**Search over biaxial strain in the (001) plane for a target density in ZrHfN2 (P4/nmm)**

For ZrHfN2 (P4/nmm), the biaxial strain in the (001) plane is adjusted until the density comes to 10.391 g/cm³, within 0.020 g/cm³. The density is calculated with SevenNet-0 in SevenNet. Runs are available only at -2, -1, 0, +1 and +2 %.

The search starts at -2 %. The result is 10.482 g/cm³. So far the result is too high. Because stretching a crystal usually lowers its density, the search moved to -1 %. That run gave 10.396 g/cm³. The target of 10.391 g/cm³ is reached within the tolerance. The search ends here after two runs.